I am looking for the share of S replaced by As at which the lattice parameter a of MoS2 (R3m) comes to 3.1769 Å (within 0.0020 Å), using r2SCAN+D3(BJ) in the unnamed plane-wave code. My runs are restricted to 0, 3.12, 5.56 and 12.5 %.

At 5.56 % I get 3.1902 Å.

The result lies above the target. To find out which way to go, I added a run at 12.5 %, with a result of 3.2077 Å.

Fitting a line to the last two runs puts the target at about 0.3 %, so I went to 0 % as the nearest setting. It gives 3.1712 Å.

A straight line through the last two runs reaches the target at about 2.0 %. The nearest available setting is 3.12 %, which gives 3.1820 Å.

No setting meets the tolerance. The target of 3.1769 Å lies between the results for 0 % and 3.12 %, which are neighbours among the available settings, but neither result is close enough. The closer of the two is 3.12 %, at 3.1820 Å. A straight line between the two results reaches the target at about 1.6 %.